# Minimum direct gap of BP (zinc blende) as a function of biaxial strain in the (111) plane

At which biaxial strain in the (111) plane does the minimum direct gap of BP (zinc blende) reach 4.111 eV, within 0.030 eV? G0W0@PBE calculations in ABINIT are used to find out. Before these calculations, the structures were relaxed with r2SCAN. Runs are restricted to -3.6, -2.4, -1.2 and 0 %, with no intermediate settings possible.

We start at -2.4 % and obtain 3.862 eV. This is too low, and one run does not show which way to go. A second run at -3.6 % gives 3.601 eV. A straight line through the two latest results crosses the target at roughly -1.3 %. With -1.2 % as the nearest available setting, the run gives 4.090 eV. With the result this close to 4.111 eV, within the tolerance, no further runs are needed. The search took three runs.